The task is to find the biaxial strain in the (001) plane at which Ni2PtRuSi4 (Pm) has a volume per atom of 13.16 Å³, within 0.01 Å³, using PET-OMAD-S in UPET 0.3.1. The choice is limited to -0.8, 0, +0.8 and +1.6 %, since runs are possible only there.

The search starts at 0 %, which gives 13.06 Å³. +0.8 % comes next and gives 13.16 Å³. It was chosen because the value so far is too low and stretching a crystal usually gives it more volume. The result is within the tolerance, and no further run is needed.